This section searches 12 point defects in crystals that contain sulfur for a substitution energy of 1.84 eV ± 0.10 eV. Calculations use PBEsol in VASP, one candidate at a time. For each candidate, the change in volume per atom from earlier calculations is listed below.

```
candidate,crystal structure,defect,change in volume (%)
Mg3CdS4,R3m,"In-doped, −1.5% biaxial strain in the (111) plane, cell of 32 atoms",0.952
CrCuS2,R3m,"Ni-doped, cell of 28 atoms",-0.984
ZnGaPS,R3m,"Se-doped, cell of 28 atoms",1.017
Re3MoTe4S4,R3m,"P-doped, cell of 24 atoms",-0.111
Cd2HgS3,P3m1,"In-doped, cell of 36 atoms",0.860
Zn6SeS5,P3m1,"Br-doped, cell of 36 atoms",2.986
Mg3Se2S,Imm2,"In-doped, cell of 30 atoms",1.897
MgZn5Te3S3,P3m1,"Se-doped, cell of 36 atoms",0.734
AgGaS2,I-42d,"Ti-doped, cell of 32 atoms",0.450
TiWCS,P-6m2,"Mo-doped, cell of 32 atoms",-0.004
Li2Fe2CS,P4mm,"N-doped, cell of 24 atoms",-0.887
Zn2Cd4Se5S,P3m1,"Mg-doped, cell of 36 atoms",0.846
```

The choice of the next candidate follows a trend seen in earlier results for point defects in crystals that contain sulfur: a larger change in volume per atom mostly comes with a higher substitution energy. Ti-doped AgGaS2 is calculated first. Result: −0.74 eV. Since the value is below the target, Br-doped Zn6SeS5 is chosen for its larger change in volume per atom (2.986 %). Result: 1.90 eV. This crystal fits the search, which ends after two runs.